**Finding the biaxial strain in the (0001) plane that gives Sn2Se3S (P3m1) a chosen density**

For Sn2Se3S (P3m1), a density of 5.74 g/cm³ is targeted, with a tolerance of 0.01 g/cm³. The biaxial strain in the (0001) plane is varied, and each setting is calculated with PBE+D3(BJ) in VASP 6.6.1. The available runs cover the settings -2.25, -1.5, -0.75 and 0 %. No other setting can be run.

A first calculation is made at 0 %. It yields 5.65 g/cm³. The last result was too low. The correction follows from the fact that stretching a crystal usually lowers its density. The next run was made at −0.75 %. This gave 5.69 g/cm³. A straight line through the last two runs reaches the target at about −1.69 %. The nearest available setting is −1.5 %, which gives 5.74 g/cm³. With this result, the target of 5.74 g/cm³ is met within the tolerance. The search is complete.